### Which pressure gives the wanted density for CaSnO3 (R3m)

Target: a density of 5.14 g/cm³ for CaSnO3 (R3m), within 0.03 g/cm³. I vary the pressure and calculate with CHGNet 0.3.0, using the chgnet package. I have no settings other than 0, 4, 8 and 16 GPa to work with.

The first run, at 0 GPa, gives 5.01 g/cm³. The value so far is too low. Since pressure raises the density, I moved to 8 GPa, which gave 5.28 g/cm³.

A linear estimate gives about 3.9 GPa. I take 4 GPa, the nearest setting, and get 5.16 g/cm³. This result is within the tolerance, so no further runs are needed.

I collect all runs in the table below, earliest first.

| pressure (GPa) | density (g/cm³) |
|---|---|
| 0 | 5.01 |
| 8 | 5.28 |
| 4 | 5.16 |